For GaInSeS (P-6m2), the aim is to find the biaxial strain in the (0001) plane at which the maximum zone-centre phonon frequency without LO shift becomes 326.4 cm⁻¹, within 1.0 cm⁻¹. This was done with PBE+D3(BJ), using the unnamed code. Keep in mind that we can run it at -1.5, -0.75, 0, +0.75 and +1.5 %, and at no other setting.

Starting at 0 %, the result was 315.9 cm⁻¹.

That is too low, and from one run alone it isn't clear which way to go, so the second run was at +0.75 %. It gave 310.6 cm⁻¹.

Drawing a straight line through the last two results puts the target at roughly -1.49 %. The closest setting I could use was -1.5 %, and it gave 326.5 cm⁻¹.

That meets the target within the tolerance, so there was no need to go further. In all, the search used three runs.